The task is to determine the share of Te replaced by Se that brings the lattice parameter c of FeTe2 (Pnnm) to 3.86 Å within 0.01 Å. All runs use r2SCAN in VASP 6.6.1. Calculations can be carried out for 0, 25, 50, 75 and 100 % only, and at no other setting.

Run 1 at 75 %: 3.67 Å.

Too low. To establish the direction, the next run is at 50 %, which gives 3.74 Å.

A straight line through the last two runs reaches the target at about 7 %. The nearest available setting is 0 %, which gives 3.88 Å.

Between 0 % and 50 % the result crosses the target. The run at 25 % gives 3.82 Å.

The results for the adjacent settings 0 % and 25 % enclose 3.86 Å, yet each lies outside the tolerance. The closest result belongs to 0 % and amounts to 3.88 Å. Joining the two results by a straight line gives an estimate of about 8 % for the target.